At which pressure does the lattice parameter a of PtTeSe (P3m1) equal 3.9073 Å, within 0.0005 Å? r2SCAN+rVV10 calculations in VASP 6.6.1 are used to answer this. Runs are available at 0, 0.5, 1, 1.5 and 2 GPa and at no intermediate or further settings.

A first run at 1 GPa results in 3.9047 Å. It is known that pressure usually shortens the lattice parameters. With the current value too low, this points to 0 GPa as the next setting. The run gave 3.9095 Å.

Drawing a straight line through the last two points puts the target near 0.46 GPa. The run at 0.5 GPa, the nearest available setting, gives 3.9073 Å. The result is within the tolerance, which ends the search. In total, three runs were needed.